For Ge (P6_3/mmc) we search for the thickness of a hydrogen-capped film with (11-20) faces that gives a band gap of 1.15 eV within 0.05 eV. Each run is an LDA calculation in SIESTA. The atomic positions and cell shapes used here were obtained earlier with PBEsol. Runs are possible only at 6, 8, 10 and 12 Å.

At 6 Å the result is 1.99 eV. The first run sat at one end of the available range and came out too high, so only settings on one side remain. The next run uses 10 Å and gives 1.13 eV. That meets the target of 1.15 eV within the tolerance, so no further runs are needed.